### Selecting among crystals of space group P6/mmm by volume per atom

This part of the data set looks for a crystal among 12 crystals of space group P6/mmm whose volume per atom is 15.63 Å³, to within 1.00 Å³. Candidates are calculated one after the other with PBE in the unnamed code. Before any calculation of the target property, the mean atomic mass of every candidate was already available, as listed below.

```
candidate  mean atomic mass (u)
ZrHf2Ge3                  111.0
Ta3WN2                    125.8
Ti3W2                     102.3
Sn2As2Se                   93.2
Y2SiO                      55.5
ScSbTe3                   109.9
Bi2H3                      84.2
As3Te                      88.1
WC4                        46.4
HfSi3B2                    47.4
BiTe4                     143.9
GaAs                       72.3
```

Since earlier results for crystals of space group P6/mmm show that those with a higher mean atomic mass mostly also have a larger volume per atom, the mean atomic mass served as a guide in choosing the next candidate.

The first candidate is ZrHf2Ge3, which gives 32.40 Å³. To bring the value down, the search turns to Y2SiO, which has a lower mean atomic mass of 55.5 u. Its result is 22.53 Å³. That result is too high, so the next candidate is a crystal with a lower mean atomic mass: WC4, whose mean atomic mass is 46.4 u. It gives 15.30 Å³. That result matches the target of 15.63 Å³, so this crystal is the one that was sought.